This section finds the pressure giving YScAl2O6 (P-3m1) a volume per atom of 10.736 Å³, within 0.030 Å³, using MACE-MPA-0 calculations in MACE 0.3.16. The permitted settings are 0, 2.5, 5 and 10 GPa. No other values can be requested.

At 0 GPa, the first calculation yields 11.310 Å³.

Value so far: too high. Physically, pressure lowers the volume per atom. The search therefore moves to 2.5 GPa, with the result 11.153 Å³.

The last two runs, joined by a straight line, give an estimate of 9.1 GPa. At 10 GPa, the nearest setting available, the result is 10.743 Å³.

The result matches 10.736 Å³ within the tolerance. The search ends after three runs.